**Search for a target shear modulus among crystals of space group P4/nmm**

The search looks among 12 crystals of space group P4/nmm for one with a shear modulus of 25 GPa, within 2 GPa. Candidates are calculated one by one with PBEsol in VASP.

Earlier calculations provide the volume per atom of all candidates. They are listed here.

```
candidate,volume per atom (Å³)
LiBeSb,17.574
BaMgSi,27.213
MgTlBi,29.536
LaAgSb2,25.508
LiBeP,12.754
SrCdF4,14.478
LiBeAs,14.167
Na2ScH4ClO4,12.876
RbMgBi,35.084
RbMgSb,33.291
TaMo,16.381
ScCuAs2,16.403
```

Earlier results for crystals of space group P4/nmm show that those with a larger volume per atom mostly have a lower shear modulus. This trend guided the choice of candidates.

TaMo comes first and gives a shear modulus of 102 GPa. Since the value is above the target, RbMgBi is chosen for its larger volume per atom of 35.084 Å³. Its result is 13 GPa. A linear estimate from the last two results gives a volume per atom of about 32.562 Å³. Of the remaining candidates, RbMgSb (33.291 Å³) is closest. It yields 14 GPa. Since the value is below the target, MgTlBi is chosen for its smaller volume per atom of 29.536 Å³. Its result is 10 GPa. Contrary to the rule, MgTlBi leads away from the target. The volume per atom alone does not decide the outcome, and the search continues. Since the value is below the target, LaAgSb2 is chosen for its smaller volume per atom of 25.508 Å³. Its result is 36 GPa. The last two results, joined by a straight line, point to a volume per atom of about 27.212 Å³. BaMgSi, at 27.213 Å³, is the closest left and gives 25 GPa. This crystal meets the target of 25 GPa, so the search stops here.